# Target volume per atom for Si5Pb (P3m1): search over strain along [0001] under uniaxial stress

At which strain along [0001] under uniaxial stress does the volume per atom of Si5Pb (P3m1) reach 23.37 Å³, within 0.02 Å³? Calculations with MACE-MPA-0 in MACE 0.3.16 answer this. Runs are possible only at -2.4, -1.2, 0, +1.2 and +2.4 %.

The search starts at 0 % with a result of 23.46 Å³.
The value is too high, and stretching a crystal usually gives it more volume. The next setting is therefore -2.4 %, with a result of 23.25 Å³.
From a straight line through the last two results, the target lies near -1.0 %. At -1.2 %, the closest available setting, the result is 23.36 Å³.
That is close enough to 23.37 Å³, and no further runs are made.